How the strain along [11-20] under uniaxial stress can bring Sc3AlN4 (R-3m) to a wanted mean nearest-neighbour distance

In this section I look for the strain along [11-20] under uniaxial stress that brings the mean nearest-neighbour distance of Sc3AlN4 (R-3m) to 2.144 Å, within 0.001 Å, with calculations done in CP2K at the LDA level. Only the settings -1.5, -1, -0.5 and 0 % were available for the runs.

The first run, at 0 %, gives 2.156 Å. Physics gives a clear hint here: stretching a crystal usually moves its atoms apart. With the value too high, the next setting to try was -1 %, and it produced 2.144 Å. This is close enough to the target of 2.144 Å, so the search ended after two runs.